### Biaxial strain in the (001) plane required for a target volume per atom in FeNiPt2 (P4/mmm)

The aim is to find the biaxial strain in the (001) plane at which FeNiPt2 (P4/mmm) has a volume per atom of 13.18 Å³, to within 0.02 Å³. Calculations were performed with rMS-RPBEl using VASP. The search is restricted to the computed settings, namely -1.5, -0.75, 0, +0.75 and +1.5 %.

The search begins at 0 %, where the result is 13.36 Å³. As stretching a crystal usually gives it more volume, and the value obtained so far was too high, the search continued with -1.5 %. The result was 13.18 Å³. As the result falls within the tolerance, the search is complete.